A search among crystals of space group P-4m2 that contain tellurium for a chosen density

We look among 13 crystals of space group P-4m2 that contain tellurium for one with a density of 6.38 g/cm³, within 0.20 g/cm³. The density is calculated with SCAN in VASP 6.6.1, one candidate after another. The table below gives the mean atomic mass of each candidate, which is known beforehand.

```
candidate  mean atomic mass (u)
K3NaTe2                    65.9
Zn2TeS                     72.6
NaCuHgTe2                 108.5
NaZnCuTe2                  81.4
HgZnTe2                   130.3
Hg2TeS                    140.2
Cd2TeS                     96.1
KNa3Te2                    60.5
Be2TeSe                    56.1
ZnPbTe2                   131.9
NaCdCuTe2                  90.8
NaMgCuTe2                  73.2
MgZnTe2                    86.2
```

To guide the choice, we rely on earlier results for crystals of space group P-4m2 that contain tellurium: in these, a higher mean atomic mass is mostly found together with a higher density. For KNa3Te2, the first candidate, the calculation yields 2.87 g/cm³. Too low. Following the rule of thumb, we move to a higher mean atomic mass and calculate HgZnTe2 (130.3 u), which gives 6.97 g/cm³. Since the value is too high, we choose NaCuHgTe2, which has a lower mean atomic mass of 108.5 u. The calculation yields 6.46 g/cm³. This value lies within the tolerance of the target, so this crystal is the one we were looking for.